Finding the biaxial strain in the (001) plane that gives NbReSi4 (C2/m) the wanted volume per atom

Task: find the biaxial strain in the (001) plane at which the volume per atom of NbReSi4 (C2/m) reaches 14.193 Å³, within 0.020 Å³. We answer this with PBE calculations in VASP 6.6.1. Only the settings 0, +0.8, +1.6 and +2.4 % can be used for the runs.

We start at +2.4 %. The result is 14.364 Å³. The current value is too high. Because stretching a crystal usually gives it more volume, the next setting is +0.8 %. This run gives 14.033 Å³. We draw a straight line through the last two results. It meets the target at about +1.57 %. We run at +1.6 %, the closest setting we have, and get 14.198 Å³. We are close enough to 14.193 Å³ now, so we stop. In total we made three runs.